This section searches 15 crystals with the rock-salt structure for one whose maximum zone-centre phonon frequency without LO shift equals 257.4 cm⁻¹, allowing a deviation of 9.0 cm⁻¹. Each candidate is calculated separately in GPAW with PBEsol.

Earlier calculations provide the bulk modulus for every candidate. These values are collected below.

| candidate | bulk modulus (GPa) |
|---|---|
| SnBi | 54.10 |
| NiO | 189.30 |
| BaO | 77.04 |
| CdSe | 72.72 |
| MgSe | 65.17 |
| ZrS | 150.39 |
| CrN | 220.03 |
| InP | 85.74 |
| InAs | 73.78 |
| ScN | 215.89 |
| TiAs | 129.07 |
| SrSe | 45.88 |
| LaS | 90.42 |
| InSb | 57.41 |
| CdO | 147.78 |

Earlier results for crystals with the rock-salt structure show that those with a higher bulk modulus mostly also have a higher maximum zone-centre phonon frequency without LO shift. This tendency guides the choice of candidates here.

The first candidate is InAs, with a maximum zone-centre phonon frequency without LO shift of 124.0 cm⁻¹.

The result is below the target, which points to a crystal with a higher bulk modulus. For ZrS, with a bulk modulus of 150.39 GPa, the value obtained is 262.0 cm⁻¹.

The result matches the target of 257.4 cm⁻¹ within the tolerance, so this crystal is identified as the one sought.